# A screen of crystals that contain bromine by transverse speed of sound

We looked for a crystal among 12 crystals that contain bromine whose transverse speed of sound is 2.13 km/s, with a tolerance of 0.04 km/s. Each candidate was calculated in turn with MACE-MPA-0 in MACE.

From earlier calculations we already know the mean nearest-neighbour distance for every candidate. These values are shown here:

| candidate | structure | mean nearest-neighbour distance (Å) |
|---|---|---|
| Cs4CaPb3Br12 | Im-3m | 3.2060 |
| CuBr | zinc blende | 2.4884 |
| Sr3Ru2Br2O5 | I4/mmm | 2.3814 |
| Ag3I2Br | P-3m1 | 3.0152 |
| Cs2IBr | P4/mmm | 3.8881 |
| LiCrAsBr | P3m1 | 2.6158 |
| Rb3I2Br | P-3m1 | 3.6219 |
| Rb2SeBr6 | Fm-3m | 2.8884 |
| RbPb2AsBr2 | P-6m2 | 3.2351 |
| Cs5RbBr2O2 | I4/mmm | 3.1145 |
| InSb2BrO4 | P4/mmm | 2.3444 |
| LiBr | rock salt | 2.7637 |

Previous results for crystals that contain bromine suggest that the mean nearest-neighbour distance and the transverse speed of sound tend to move in opposite directions: a larger mean nearest-neighbour distance mostly means a lower transverse speed of sound. We let this guide our choice. For Ag3I2Br, our first candidate, we get a transverse speed of sound of 1.15 km/s. That falls short of the target. Moving to a smaller mean nearest-neighbour distance, we tried Sr3Ru2Br2O5 at 2.3814 Å, which gives 2.10 km/s. Since this is within the tolerance of the target, we can stop here.